**A survey of crystals that contain copper in pursuit of a target Fermi velocity**

Here, 10 crystals that contain copper are candidates for a Fermi velocity of 10.8 ×10⁵ m/s, with a tolerance of 0.4 ×10⁵ m/s. Their Fermi velocities are calculated singly with PBE+D3(BJ), run in Quantum ESPRESSO, until one fits. The geometries were not optimised in these calculations but taken from an earlier relaxation with PBEsol. Each candidate's mean atomic mass is known from the outset and appears in the table below.

```
candidate,structure,mean atomic mass (u)
ZnCuO2,P3m1,40.23
AlCuAg2,P4/mmm,76.57
GaCuSeS,P3m1,61.08
GaCuSe2,P4/mmm,72.80
ZnCu,R-3m,64.46
Cu2NCl,C2,44.14
ZnCu,CsCl type,64.46
Cu2AgAu,P3m1,107.98
GaCuS2,P4/mmm,49.35
InCu2Ag,P3m1,87.45
```

Earlier results for crystals that contain copper show that those with a higher mean atomic mass mostly also have a higher Fermi velocity, and this guides the choice among the candidates.

For Cu2NCl, the first crystal examined, the result is 3.6 ×10⁵ m/s.

Since the value is too low, the next candidate should have a higher mean atomic mass. AlCuAg2, with 76.57 u, gives 11.0 ×10⁵ m/s.

This is the crystal the search was meant to find, and it took two runs to reach it.